The question here is the pressure at which the lattice parameter b of CoCuAu2 (C2/m) comes to 2.715 Å, within 0.002 Å. It is answered by calculations with PBEsol in VASP. Calculations can be done at 0, 3, 6 and 12 GPa and at no other setting.

At 3 GPa, the first run gives 2.727 Å.

It is known that pressure usually shortens the lattice parameters. With the current value too high, the search continues at 6 GPa, which yields 2.715 Å. With this value the target of 2.715 Å is met, and no further run is needed.